Question: at which share of As replaced by Sb does the volume per atom of AlAs (zinc blende) reach 23.776 Å³, within 0.300 Å³? Calculations with LDA in Quantum ESPRESSO 7.5 answer it. The accessible settings are limited to 0, 25, 50, 75 and 100 %.

The first run, at 50 %, gives 25.296 Å³. The result exceeds the target. A second run, at 75 %, shows the direction and gives 26.839 Å³. The last two runs give a linear estimate of about 25 %. At 25 %, the nearest available setting, the result is 23.821 Å³. That is within the tolerance. The search stops here, after three runs.